Sought: a crystal, out of 11 crystals that contain lead, whose formation energy is within 0.08 eV/atom of -0.60 eV/atom. Method: PBEsol. Program: Quantum ESPRESSO. One candidate per run. For each candidate, the mean nearest-neighbour distance from earlier calculations is as follows.

| candidate | structure | mean nearest-neighbour distance (Å) |
|---|---|---|
| Ti2SiPbO6 | P4/mmm | 2.092 |
| Pb5Te4Se | I4/mmm | 3.145 |
| NaPb | R-3m | 3.353 |
| Y3PbS4 | Pm-3m | 2.786 |
| Cs2GePbBr6 | Fm-3m | 3.007 |
| MgCoPb2O4 | P4/mmm | 2.059 |
| Ge5Pb3 | R3m | 2.619 |
| Pb6SeS5 | C2/m | 2.947 |
| LiPb | Fd-3m | 3.173 |
| Pb2SeS | Pmm2 | 2.948 |
| Sr2TiPbO6 | Fm-3m | 2.140 |

For crystals that contain lead, earlier results indicate that the formation energy is mostly higher when the mean nearest-neighbour distance is larger. This is used to select candidates.

Ti2SiPbO6 is taken first. Result: -2.12 eV/atom. Below target, so the next choice is Pb6SeS5, with a larger mean nearest-neighbour distance of 2.947 Å. It yields -0.55 eV/atom. This crystal satisfies the tolerance for the target value -0.60 eV/atom, which ends the search after two runs.